## Finding a crystal with a chosen work function among films that contain arsenic

Calculations with r2SCAN in the unnamed plane-wave code are used to find, among 14 films that contain arsenic, one whose work function is 3.82 eV within 0.07 eV. Candidates are taken one at a time. The table below gives the mean nearest-neighbour distance of each candidate, taken from earlier calculations.

<table>
<tr><th>candidate</th><th>crystal structure</th><th>film</th><th>mean nearest-neighbour distance (Å)</th></tr>
<tr><td>GaNi2As(100)</td><td>Pmn2_1</td><td>10.4 Å</td><td>2.3138</td></tr>
<tr><td>Nb2As3P(010)</td><td>Cm</td><td>10.0 Å</td><td>2.5359</td></tr>
<tr><td>In3AsP2(110)</td><td>P4mm</td><td>11.3 Å</td><td>2.5776</td></tr>
<tr><td>La5As4P(100)</td><td>Immm</td><td>6.5 Å</td><td>3.0112</td></tr>
<tr><td>BaPdAs(11-20)</td><td>P-6m2</td><td>6.5 Å</td><td>2.7407</td></tr>
<tr><td>Sr2As(100)</td><td>I4/mmm</td><td>7.1 Å</td><td>3.2144</td></tr>
<tr><td>Nb4As3P(010)</td><td>Cm</td><td>8.5 Å</td><td>2.5209</td></tr>
<tr><td>NiRhAs(100)</td><td>P4/nmm</td><td>12.4 Å</td><td>2.3501</td></tr>
<tr><td>FeAs2(100)</td><td>Pnnm</td><td>13.1 Å</td><td>2.3169</td></tr>
<tr><td>BaCu4As2(10-10)</td><td>R-3m</td><td>4.8 Å</td><td>2.4881</td></tr>
<tr><td>Pd4As4TeSe3(110)</td><td>–</td><td>9 Å, Te at the surface</td><td>2.4604</td></tr>
<tr><td>ScPd7As2(100)</td><td>I4/mmm</td><td>6.0 Å</td><td>2.5331</td></tr>
<tr><td>Al3GaIn2As6(100)</td><td>C2/m</td><td>20.4 Å</td><td>2.6161</td></tr>
<tr><td>Sc2Ta2GaAs(110)</td><td>F222</td><td>4.5 Å</td><td>2.7041</td></tr>
</table>

Previous work on films that contain arsenic shows that a larger mean nearest-neighbour distance usually goes with a smaller work function. Within films that contain arsenic, this serves as a guide when choosing which candidate to calculate.

The search starts with Nb2As3P(010), which gives 4.49 eV. The result is above the target, which points to a crystal with a larger mean nearest-neighbour distance. BaPdAs(11-20), whose mean nearest-neighbour distance is 2.7407 Å, gives 3.02 eV. A linear estimate from the last two results places the target at a mean nearest-neighbour distance of about 2.6292 Å. The nearest remaining candidate is Al3GaIn2As6(100), at 2.6161 Å, which yields 4.59 eV. A linear estimate based on the last two results puts the required mean nearest-neighbour distance at about 2.6772 Å. The nearest candidate left is Sc2Ta2GaAs(110), with 2.7041 Å, and the calculation gives 3.83 eV. The search therefore ends here, after four runs, with this crystal as the answer.